For InCuTe2 (I-42d), we want to find the pressure at which the transverse speed of sound comes to 1.83 km/s, within 0.01 km/s. We answer this with calculations using PBEsol in VASP 6.6.1. It helps to know from the start that runs are possible only at 0, 1.5, 3 and 6 GPa and at no setting in between.

The search starts at 0 GPa, where the result is 1.85 km/s. With 3 GPa, the next run gives 1.79 km/s. We chose this setting because the first run, made at one end of the range, gave a value that was too high, which leaves only the settings on one side. If we draw a straight line through the last two results, it meets the target at roughly 1.0 GPa. We take the closest available setting, 1.5 GPa, and get 1.82 km/s. We have reached 1.83 km/s within the tolerance, and the search ends here.